**Biaxial strain in the (001) plane and the volume per atom of Al2Ni (Immm)**

For Al2Ni (Immm), the question was at which biaxial strain in the (001) plane its volume per atom would equal 13.154 Å³, within 0.020 Å³. It was answered with PBEsol calculations run in SIESTA. No runs were possible at settings other than -2.4, -1.6, -0.8 and 0 %.

At −2.4 %, the first result was 13.012 Å³. The value so far was too low. Since stretching a crystal usually gives it more volume, the next run used −1.6 %, which gave 13.059 Å³. A linear estimate from the last two runs put the target at about +0.02 %, so the next run was at 0 %, the closest setting available. It gave 13.205 Å³. From the last two runs, a linear estimate placed the target near −0.56 %. The closest setting that could be used was −0.8 %, where the value was 13.123 Å³. No setting met the target. The target of 13.154 Å³ lay between the results for the neighbouring settings −0.8 % and 0 %, but neither result was within the tolerance. The closest was −0.8 %, with 13.123 Å³. A straight line between the two results reaches the target at about −0.50 %.